The question is at which biaxial strain in the (111) plane the mean nearest-neighbour distance of Cu4ICl3 (P-43m) reaches 2.341 Å, within 0.002 Å. I approached it with r2SCAN calculations in VASP 6.6.1. No settings other than -3, -2, -1 and 0 % can be used for the runs.

At −3 %, the calculation gives 2.333 Å. Because stretching a crystal usually moves its atoms apart, and the current value is too low, the appropriate next step is −2 %. The run there gives 2.342 Å.

With the result inside the tolerance, the search stops at this point. An interpolation between the runs places 2.341 Å itself near −2.11 %.